The aim is to find the share of Os replaced by Ru at which the Debye temperature of AlOs (CsCl type) reaches 432 K, within 5 K. This is determined with PBEsol calculations in VASP. Runs are available at 0, 25, 50, 75 and 100 % and at no intermediate or further settings.

At 100 %, the first calculation gives 530 K. The first run used a setting at one end of the available range, and the result was too high. Only settings on one side are therefore left, and 50 % was run next. It gave 469 K.

From the last two runs, a linear estimate gives roughly 20 %. The next run is therefore at 25 %, the nearest possible setting, and gives 447 K. A linear estimate from the last two results gives about 8 %. The closest setting that can be used is 0 %, and it gives 432 K. With 432 K at 0 %, the target is met after four runs.

The following table gives every run described above, in the order performed.

| share replaced (%) | elastic Debye temperature (K) |
|---|---|
| 100 | 530 |
| 50 | 469 |
| 25 | 447 |
| 0 | 432 |